The objective is a lattice parameter a of 3.821 Å for GaIn2SeS3 (P3m1), to within 0.008 Å, by adjusting the pressure. Each run is a PBE+D3(BJ) calculation in VASP. Only the following settings can be evaluated: 0, 1.5, 3, 4.5 and 6 GPa.

The first run, at 1.5 GPa, gives 3.903 Å. At this stage the result is too high. It is known that pressure usually shortens the lattice parameters. The search therefore moves to 4.5 GPa, where the value is 3.826 Å. With 3.826 Å at 4.5 GPa, the result lies within the tolerance, and the search is concluded after two runs.